# Screening crystals of space group P-3m1 by effective electron mass

The aim is to find, among 10 crystals of space group P-3m1, one whose effective electron mass comes to 0.76 mₑ, within 0.03 mₑ. I ran r2SCAN in VASP for one candidate at a time. The structures used here had already been relaxed with rev-vdW-DF2.

Here are the candidates with their minimum direct gap, as found in earlier calculations:

| candidate | minimum direct gap (eV) |
|---|---|
| Sc4PbTe7 | 1.1 |
| ZrSn2S6 | 1.8 |
| Sc4GeTe7 | 1.2 |
| Sc4CdTe7 | 1.4 |
| Ga2Ge2O5 | 1.3 |
| In2Ge2O5 | 0.7 |
| GeBi2Sb2Te7 | 0.4 |
| ZrTi2S6 | 0.6 |
| ZrHf2S6 | 1.8 |
| Sc2Ge2O5 | 1.2 |

The choice of candidates follows earlier results for crystals of space group P-3m1: there, those whose minimum direct gap is larger mostly have an effective electron mass that is larger as well. First I calculated GeBi2Sb2Te7 and got 0.09 mₑ. Since the result was too low, the next candidate needed a larger minimum direct gap. I chose Sc4PbTe7, with 1.1 eV, and got 0.78 mₑ. Since this result is within the tolerance, I stopped here. This is the crystal the search was for.